The task is to find the biaxial strain in the (100) plane at which the density of Ti2TaNbB8 (Pmmm) reaches 6.845 g/cm³, within 0.030 g/cm³. This is answered by calculations with PET-OMat-S in UPET. Only the settings -1.5, 0, +1.5 and +3 % are available for the runs.

At 0 %, the first calculation yields 7.075 g/cm³. The current value is too high. It is known that stretching a crystal usually lowers its density, so the search continues with +1.5 %, which yields 6.909 g/cm³.

The last step was in the right direction but not large enough, and the next run, at +3 %, gives 6.744 g/cm³. Since +1.5 % and +3 % are adjacent settings whose results enclose the target of 6.845 g/cm³, and neither lies within the tolerance, no suitable setting exists. The best available is +1.5 %, giving 6.909 g/cm³. A linear estimate between the two results puts the target at about +2.1 %.